Among 12 crystals that contain lanthanum, we want one with a density of 8.3 g/cm³, accepting a deviation of up to 0.1 g/cm³. The candidates are run one by one with PBEsol in the unnamed code.

For each candidate we already know the mean atomic mass, as shown below.

| candidate | mean atomic mass (u) |
|---|---|
| La3LuAl4O12 (Im-3m) | 45 |
| LaFeSi (P4/nmm) | 74 |
| La2GaInO6 (R3) | 56 |
| La2NiSiSe6 (P4/mmm) | 84 |
| LaCo2Ge2 (I4/mmm) | 80 |
| La3Pb7 (Cmmm) | 187 |
| LaSc2F9 (Cmmm) | 33 |
| La5Pb3Br (P6_3/mcm) | 155 |
| NaLaZr2O6 (Imm2) | 44 |
| KLaTaInO6 (P4mm) | 57 |
| Li2La2GaIn11 (Fmm2) | 102 |
| La2CdNiSb4 (P-4m2) | 117 |

Among crystals that contain lanthanum, a higher mean atomic mass has mostly gone together with a higher density in earlier results. That trend helps decide which candidate to try next. A first run for La3LuAl4O12 yields 7.1 g/cm³. Since the value is too low, we picked LaFeSi, which has a higher mean atomic mass of 74 u. The result is 6.4 g/cm³. This is a step away from the target. LaFeSi does not follow the rule of thumb, so the mean atomic mass cannot be the whole story. Since the value is too low, we picked La2CdNiSb4, which has a higher mean atomic mass of 117 u. The result is 7.8 g/cm³. This falls short of the target. A candidate with a higher mean atomic mass is needed, and La5Pb3Br, with a mean atomic mass of 155 u, gives 8.3 g/cm³. This crystal meets the target within the tolerance, so no further candidates were needed after four runs.